The task is to find, among 10 films that contain sulfur, a crystal with an ionisation energy of 6.170 eV, within 0.060 eV. The ionisation energy is computed for one candidate after another, using LDA in VASP. The geometries used here come from an earlier relaxation with PBEsol.

We already know the band gap for every candidate from earlier calculations. They are collected in the following table.

```
candidate           crystal structure                     film  band gap (eV)
Na4SnS4(001)                  P-42_1c                    6.9 Å           2.00
AlPS4(100)                        I-4                   11.1 Å           1.85
Al2S3(0001)                      R-3c                    5.4 Å           1.93
CaPbS2(11-20)                    R-3m                    6.1 Å           0.25
KBiS2(11-20)                        –   10 Å, K at the surface           1.13
Ir2SbAsS2(001)                   P2_1                   11.8 Å           0.35
PbSnS2(10-10)                    R-3m                    8.3 Å           0.36
Zn2SeS(10-10)                  P6_3mc                   16.8 Å           1.42
K3Ag2Bi5S10(11-20)                  –  10 Å, Ag at the surface           0.68
NaBiS2(11-20)                    R-3m                    8.0 Å           1.72
```

For films that contain sulfur, earlier results link the band gap to the ionisation energy. A larger band gap mostly comes with a higher ionisation energy. The search follows this trend.

We start with Ir2SbAsS2(001). The calculation gives 5.176 eV. This is too low. So we choose a crystal with a larger band gap: KBiS2(11-20), with 1.13 eV. It gives 4.603 eV. This is unexpected. The result for KBiS2(11-20) is further from the target, although its band gap pointed the other way. Other factors besides the band gap must matter. We carry on. We are below the target. We therefore move to a larger band gap. The candidate Na4SnS4(001) has 2.00 eV and gives 6.110 eV. The result agrees with the target 6.170 eV within the tolerance. The search ends with this crystal after three runs.